### Selecting from crystals of space group F-43m by formation energy

Sought: a crystal among 9 crystals of space group F-43m with a formation energy of −0.44 eV/atom, to within 0.10 eV/atom. Calculations use MACE-MPA-0 in MACE, one candidate after another.

The table lists the mean nearest-neighbour distance for each candidate, taken from earlier calculations.

```
candidate	mean nearest-neighbour distance (Å)
KBaTiNbO6	2.1802
Sc4ZnCdO8	2.0971
MgSc4ZnS8	2.4684
BaLaTiAlO6	2.1112
InNi2Cu	2.5979
Li2CuGe	2.5912
LiInAgPd	2.8121
YTaZnRe	2.8501
BaNaHfBiO6	2.2565
```

Earlier results for crystals of space group F-43m link mean nearest-neighbour distance and formation energy: where the mean nearest-neighbour distance is larger, the formation energy is mostly higher. This rule guides the search.

1. YTaZnRe comes first. Its formation energy is 0.03 eV/atom.
2. Too high, so the search moves to a smaller mean nearest-neighbour distance. LiInAgPd, at 2.8121 Å, gives −0.40 eV/atom.

This crystal meets the target within the tolerance, which ends the search.